## Finding a crystal with a chosen Young's modulus among crystals that contain zirconium

This search goes through 14 crystals that contain zirconium to find one with a Young's modulus of 161 GPa within 10 GPa. The calculations use PET-OMat-S in UPET 0.3.1, one crystal at a time.

Previous calculations have established the mean nearest-neighbour distance of each candidate. These values are collected here.

| candidate | structure | mean nearest-neighbour distance (Å) |
|---|---|---|
| ZrFe6Si6 | P6/mmm | 2.4121 |
| Li4ZrTi3 | I4mm | 2.8606 |
| ZrRu2N3 | P-3m1 | 2.1400 |
| ZrHf4TiN6 | C2/m | 2.2273 |
| ZrAs | P6_3/mmc | 2.7123 |
| SrZrSi2 | Amm2 | 2.6942 |
| Zr4Sb5P3 | Pm | 2.8086 |
| SrZrNi10 | P6/mmm | 2.4727 |
| SrZrAl8 | C2/m | 2.7517 |
| ZrHfAlPd | F-43m | 2.8943 |
| ZrHf2CN2 | Imm2 | 2.2736 |
| CsZrCl3 | P6_3/mmc | 2.8710 |
| ZrHfC | Pmn2_1 | 2.2934 |
| Zr4Co4Sb3P | P-43m | 2.5779 |

In earlier results for crystals that contain zirconium, crystals with a larger mean nearest-neighbour distance were mostly found to have a lower Young's modulus. This is taken into account when selecting the next candidate.

The first candidate is ZrHf2CN2, and its Young's modulus comes out as 378 GPa. To bring the value down, we go to a larger mean nearest-neighbour distance. The candidate ZrAs, at 2.7123 Å, gives 159 GPa. This is the crystal that was looked for, so the search ends here.